### Selection of a crystal with a prescribed minimum direct gap from crystals that contain selenium

This record addresses the following question: which of 12 crystals that contain selenium has a minimum direct gap of 4.140 eV, within 0.100 eV? The minimum direct gap is calculated for one candidate at a time with G0W0@PBE in ABINIT 10.8.3. Prior to these calculations, all structures had been relaxed using PBE.

The mean atomic mass of each candidate is already known and is listed below.

| candidate | structure | mean atomic mass (u) |
|---|---|---|
| Ge2Se3S | C2 | 69.04 |
| MgZn2SeS2 | P3m1 | 49.69 |
| Mg2SeS | P3m1 | 39.91 |
| CdSe | wurtzite | 95.69 |
| Y2Se2S | P-6m2 | 73.56 |
| Zn2TeSe | P-4m2 | 84.33 |
| ZrHfSe4 | P-4m2 | 97.60 |
| MgSe | rock salt | 51.64 |
| Zn2TeSe | P3m1 | 84.33 |
| CdPb2SeS2 | P3m1 | 111.65 |
| Cd2HgSeS2 | P3m1 | 94.75 |
| ZnBeSe2 | P3m1 | 58.08 |

In earlier results for crystals that contain selenium, the minimum direct gap was mostly smaller when the mean atomic mass was higher. This tendency is used to select among the candidates. The first candidate is Y2Se2S, with a minimum direct gap of 2.852 eV. Too low, so the search moves to a lower mean atomic mass. MgZn2SeS2, with 49.69 u, gives 2.583 eV. Contrary to the tendency assumed, MgZn2SeS2 gives a result further from the target. Other factors besides the mean atomic mass evidently play a part. Since the result is below target, Mg2SeS is chosen for its lower mean atomic mass of 39.91 u. It gives 4.177 eV. The search therefore ends with this crystal, having required three runs in total.